**Picking out a crystal with the right effective electron mass from crystals that contain aluminium**

Our goal is a crystal with an effective electron mass of 0.219 mₑ, within 0.007 mₑ, chosen from 8 crystals that contain aluminium. The calculations use LDA in GPAW 26.7.0, and we run them for one candidate at a time. The crystal structures used here were relaxed beforehand with a different method, PBEsol.

The table below lists the minimum direct gap of each candidate, known from earlier calculations.

```
candidate           minimum direct gap (eV)
Al2O3 (R-3c)                           6.08
Al8As5P3 (Pm)                          1.26
InAlN2 (Pmc2_1)                        1.38
Al8SbAs7 (Pm)                          1.12
Ga3AlN4 (Pm)                           2.57
LiAlCd2Te4 (I-42m)                     1.43
Al3AsP2 (P3m1)                         2.29
Al2S3 (R3)                             1.79
```

Earlier calculations on crystals that contain aluminium show a trend that guides our choice: crystals of this kind with a larger minimum direct gap mostly have a larger effective electron mass. We begin the search with Al8SbAs7. The result is 0.137 mₑ. Too low, so next comes Ga3AlN4 with a larger minimum direct gap of 2.57 eV, giving 0.220 mₑ. This lies close enough to 0.219 mₑ, so the search ends with this crystal after two runs.